## Finding a crystal with a given volume per atom among crystals of space group R3m

Which of 9 crystals of space group R3m has a volume per atom of 22.2 Å³, within 0.5 Å³? The volume per atom is calculated for one candidate at a time, with PBE in VASP.

The table below gives the known mean atomic mass of each candidate.

| candidate | mean atomic mass (u) |
|---|---|
| Si2GeSnO8 | 31.29 |
| GeSn4Te4Se | 113.68 |
| CoNiRu2Si8 | 45.37 |
| Ga3InP4 | 55.99 |
| Mg16Al12Ni | 26.60 |
| Al4SnC2 | 35.81 |
| GaBPN | 31.38 |
| Tl3S3N | 103.33 |
| ZnPtAs2 | 102.58 |

We choose by mean atomic mass. For crystals of space group R3m, a higher mean atomic mass has mostly gone with a larger volume per atom. The calculation for GaBPN comes first. It gives a volume per atom of 12.0 Å³. The result is below the target. We pick a crystal with a higher mean atomic mass. This is ZnPtAs2, at 102.58 u. It gives 22.6 Å³. The result meets 22.2 Å³. This is the crystal we sought, found after two runs.